### Search for a target Young's modulus among crystals of space group P4mm

The aim was to find which of 8 crystals of space group P4mm has a Young's modulus of 95 GPa, within 5 GPa. Candidates were calculated one after another using PET-OMat-S in UPET 0.3.1.

Previous calculations give the mean nearest-neighbour distance of all candidates. They are summarised in the table that follows.

```
candidate	mean nearest-neighbour distance (Å)
CsY2AsC	2.7336
Co3Ni4Cu	2.4625
Fe2Ni3Pt3	2.5529
Zr2Ti2CuAg	2.8128
Ba2TiSnO6	2.1591
AlCuIrRu	2.5657
Y2AlCo2As	2.5911
NiIrRuGe	2.5822
```

The search is guided by a trend seen in earlier results for crystals of space group P4mm. In these, a larger mean nearest-neighbour distance is mostly accompanied by a lower Young's modulus.

For the first candidate, Fe2Ni3Pt3, the Young's modulus came out as 222 GPa.

With the result above the target, we turned to Zr2Ti2CuAg, whose mean nearest-neighbour distance of 2.8128 Å is larger. It yielded 92 GPa.

It is therefore the crystal that was looked for. The search required two runs.